Suppose we want the change in volume per atom of CsYO2 (P6_3/mmc) to be -1.6 %, within 0.2 %. At which pressure does this happen? We find out through calculations with PBEsol, run in GPAW 26.7.0. Only 1.5, 3, 4.5 and 6 GPa are available as settings for the runs, and any answer must be chosen from among them.

A first run at 4.5 GPa gives us -4.5 %.

The value falls short of the target, but we need a second point to see the trend. At 1.5 GPa we obtain -1.6 %.

That result is close enough to the target, -1.6 %, and the search ends after two runs.